Out of 15 crystals of space group I-4m2, which one has a minimum direct gap of 0.790 eV (within 0.090 eV)? To find out, we calculated the minimum direct gap for the candidates one after the other, using PBEsol in VASP 6.6.1. The geometries were relaxed first, using PBE, and then kept fixed for these calculations.

Here is the mean atomic mass of each candidate, which is known before the search starts.

| candidate | mean atomic mass (u) |
|---|---|
| Hf2SiSnO8 | 53 |
| HfTiO4 | 48 |
| ZnCd2Se3 | 88 |
| AlGa4N5 | 38 |
| AlGa4P5 | 46 |
| Zn5TeS4 | 58 |
| AlGa4As5 | 68 |
| Si6GeC7 | 23 |
| Al3SbAs2 | 59 |
| HfSi2SnO8 | 40 |
| HfSi2GeO8 | 36 |
| Si4Ge5Sn | 59 |
| Zn3Te2S | 81 |
| Al3AsP2 | 36 |
| Zn4CdTe5 | 101 |

For crystals of space group I-4m2, a higher mean atomic mass usually goes along with a smaller minimum direct gap, based on earlier results. This helped us choose the next candidate. We started with Hf2SiSnO8, which gives 3.257 eV. This is higher than we want, so we went to Zn4CdTe5, whose mean atomic mass of 101 u is higher. We get 0.820 eV. Since this is within the tolerance of the target, we can stop here.